Using the unnamed code with PBE, we search for the biaxial strain in the (001) plane that brings the minimum direct gap of Si5GeC4 (I-4) to 0.981 eV within 0.010 eV. Only the settings -1, -0.5, 0, +0.5 and +1 % are admissible for the calculations.

The search begins at 0 %, with a result of 1.048 eV.
With the result above the target and only one point available, a run at +0.5 % tests the direction. It returns 1.111 eV.
Drawing a straight line through the last two results points to about −0.53 %. The run at −0.5 %, closest to this, gives 0.985 eV.
The result is close enough to the target of 0.981 eV, so no further runs are needed.